### Finding the pressure that gives Cr4AlCuS8 (F-43m) a target maximum atomic spin moment

At what pressure does Cr4AlCuS8 (F-43m) reach a maximum atomic spin moment of 2.66 μB, within 0.01 μB? I worked it out with PBE calculations in GPAW. Runs are only possible at 0, 3, 6, 9 and 12 GPa, so I'll stick to those.

I started at 0 GPa and got 2.73 μB. With the first run placed at one end of the range of settings and its result too high, all remaining candidates lie on a single side. Among them, 3 GPa comes next, and it gives 2.70 μB. Linearly, the last two runs point to about 7.0 GPa. I used 6 GPa, the nearest available setting, which comes out at 2.68 μB. From a linear estimate on the last two runs, the target should be at about 9.0 GPa. I went with 9 GPa, the nearest option, and it gives 2.66 μB. That is within the tolerance, so I stopped there.

For reference, this is the full list of runs, in the order they were done.

\begin{tabular}{lr}
\hline
pressure (GPa) & max. spin moment of an atom (μB) \\
\hline
0 & 2.73 \\
3 & 2.70 \\
6 & 2.68 \\
9 & 2.66 \\
\hline
\end{tabular}